Exercise: finding a target band gap among single layers that contain tellurium

In this exercise, the band gap of 12 single layers that contain tellurium is calculated one candidate at a time, using RPBE+D3 in VASP 6.6.1, until one comes within 0.04 eV of 1.04 eV.

Earlier calculations give the mean nearest-neighbour distance of each candidate, as listed in the table below.

```
candidate      mean nearest-neighbour distance (Å)
BiSbTe2S                                    2.9970
Bi2Sb2Te3Se3                                2.9251
BiSbTeSe2                                   2.9245
BiSbTe3                                     3.0789
As2Te3                                      2.7324
Bi2Sb2Te3SeS2                               2.8409
SnTe2                                       2.9872
Bi2Te3                                      3.1216
InBiTe3                                     3.0362
Bi2Sb2Te3Se2S                               2.8780
LaGaTe3                                     2.8328
Bi2Sb2Te3S3                                 2.8303
```

To guide the choice, we rely on earlier results for single layers that contain tellurium: where the mean nearest-neighbour distance is larger, the band gap is mostly larger as well.

The search begins with As2Te3, for which the result is 0.58 eV.

Too low. A larger mean nearest-neighbour distance should help, so Bi2Sb2Te3Se2S is next, with a mean nearest-neighbour distance of 2.8780 Å. It gives 0.73 eV.

Since the value is too low, we try BiSbTe2S, whose mean nearest-neighbour distance is larger at 2.9970 Å. The result is 0.86 eV.

The result is below the target, so we move to a crystal with a larger mean nearest-neighbour distance. We choose BiSbTe3 (3.0789 Å), which gives 0.80 eV.

The rule of thumb fails here: BiSbTe3 lies further from the target than before. The mean nearest-neighbour distance is not all that counts, and the search continues. To bring the value up, we pick a crystal with a larger mean nearest-neighbour distance: Bi2Te3, at 3.1216 Å. This gives 1.05 eV.

As this falls within the tolerance, the search ends with this crystal, after five runs in total.